Which of 10 crystals that contain iodine has a mean nearest-neighbour distance of 3.07 Å, within 0.07 Å? We calculate the mean nearest-neighbour distance for one candidate at a time, with PBE+D4 in CP2K 2026.2. Here are the candidates with their mean atomic mass, which is already known.

```
candidate         mean atomic mass (u)
LiICl2 (R-3m)                    51.19
NaIO3 (P2_13)                    39.58
CaCdI4 (P2/m)                   110.01
RbI (rock salt)                 106.18
Rb2IBr (P4/mmm)                  94.44
NaIO4 (I4_1/a)                   35.65
Sb4TeSeS2I4 (Pm)                105.44
Cu2IN (C2)                       67.00
NaS4I (I4_1/amd)                 46.35
CaCdAsI (Pmm2)                   88.58
```

A rule of thumb guides the next pick. In earlier results for crystals that contain iodine, those with a higher mean atomic mass mostly have a larger mean nearest-neighbour distance.

The search begins with NaIO3. The calculation gives 2.01 Å.

That falls short. Next is CaCdAsI, whose mean atomic mass is higher at 88.58 u. The calculation yields 2.76 Å.

A straight line through the last two results puts the target at a mean atomic mass of about 108.83 u. Of the crystals left, CaCdI4 comes closest, at 110.01 u. It gives 3.04 Å.

This is the crystal the search was looking for.